For V2MoO8 (Cmm2), the strain along [100] under uniaxial stress is sought that yields an effective electron mass of 1.050 mₑ, with a tolerance of 0.010 mₑ. Answers are obtained from GLLB-SC calculations carried out with GPAW. The geometries used here were obtained from an earlier relaxation with r2SCAN. In the present work, only the settings -1.5, -0.75, 0, +0.75 and +1.5 % were accessible to calculation.

At -1.5 %, the first result is 1.235 mₑ.

A result that is too high at the outermost setting leaves only one direction open. The subsequent run therefore used -0.75 %, for which the value was 1.171 mₑ.

From a linear estimate through the last two points, the target is expected near +0.67 %. We therefore run at +0.75 %, the closest available setting, and obtain 1.080 mₑ.

A straight line through the last two runs reaches the target at approximately +1.24 %. The nearest available setting, +1.5 %, gives 1.045 mₑ.

With this result inside the tolerance, the search is complete after four runs in total.